My question here is simple: what strain along [100] under uniaxial stress brings the uniaxial stress of TiCu (P4/nmm) to −0.48 GPa, give or take 0.09 GPa? To find out, I ran SevenNet-l3i5 calculations in SevenNet 0.13.0. I could only run the calculations at -1.6, -0.8, +0.8 and +1.6 %, so the answer has to come from those settings.

At +1.6 %, the result is 0.92 GPa.

So far the value was too high. It is well established that more stretching needs more tensile stress, so the next setting to try was +0.8 %, and it gave 0.46 GPa.

Drawing a straight line through the last two results, I expect the target near −0.83 %. I ran the closest available setting, −0.8 %, and got −0.45 GPa.

At −0.8 %, the result of −0.45 GPa is close enough to −0.48 GPa. It took three runs.